The task is to determine at which pressure the density of Sr2HfPbO6 (Fm-3m) comes to 7.692 g/cm³ within 0.010 g/cm³. Each run is an r2SCAN calculation in VASP. In this exercise the calculations can be carried out only at the settings 0, 1.5, 3 and 4.5 GPa, so the answer must be chosen from among these values.

The first run, at 0 GPa, gives 7.547 g/cm³.

At this stage the value is too low. It is known that pressure raises the density, and so the setting 3 GPa should bring the value closer to the target. The run gives 7.688 g/cm³. Since this is close enough to the target of 7.692 g/cm³, no further runs are needed.